For HfSnO4 (P-4m2), the pressure is sought at which the lattice parameter c equals 5.263 Å, within 0.010 Å. Calculations with MACE-MPA-0, carried out in MACE 0.3.16, provide the answer. The available settings are restricted to 0, 5, 10, 15 and 20 GPa, and no intermediate values can be computed.

The first run, at 0 GPa, gives 5.346 Å.

The value obtained so far is too high. Since pressure usually shortens the lattice parameters, the next run is made at 5 GPa, which gives 5.260 Å.

It agrees with the target of 5.263 Å within the tolerance, which concludes the search.

An interpolation between the runs places the exact value of 5.263 Å at approximately 4.83 GPa.